## Which of the crystals that contain cobalt has the wanted maximum atomic spin moment

We search 13 crystals that contain cobalt for a maximum atomic spin moment of 1.94 μB, with a tolerance of 0.07 μB. Candidates are calculated one by one using SCAN in GPAW 26.7.0. Before the calculations, each structure was relaxed using PBE. The table below lists the density of states near the Fermi level of each candidate from earlier calculations.

```
candidate     structure  DOS within 0.2 eV of the Fermi level (states/eV per atom)
Al3CoNiIr          P3m1                                                        0.3
Li2HfCoP2         P-4m2                                                        0.2
AlCoAg             P3m1                                                        0.4
AlCoNi             P3m1                                                        0.8
CoRh             P4/mmm                                                        1.0
AlCoCu             P3m1                                                        0.5
MnCo4Ni3          P-4m2                                                        0.7
CoNiSi2            Pmm2                                                        0.2
TiCo          CsCl type                                                        0.5
VFeCoGe           F-43m                                                        0.3
CoPt          CsCl type                                                        0.7
AlCoCu     half-Heusler                                                        1.1
FeCo          CsCl type                                                        0.3
```

Earlier results for crystals that contain cobalt show that those with a higher density of states near the Fermi level mostly have a larger maximum atomic spin moment. This guides the choice of the next candidate.

Starting with AlCoNi, we get 1.66 μB.

Since the value is below the target, the next choice is CoRh, whose density of states near the Fermi level is higher at 1.0 states/eV per atom. The result is 1.96 μB.

With this result the target of 1.94 μB is met, and the search among the crystals is complete.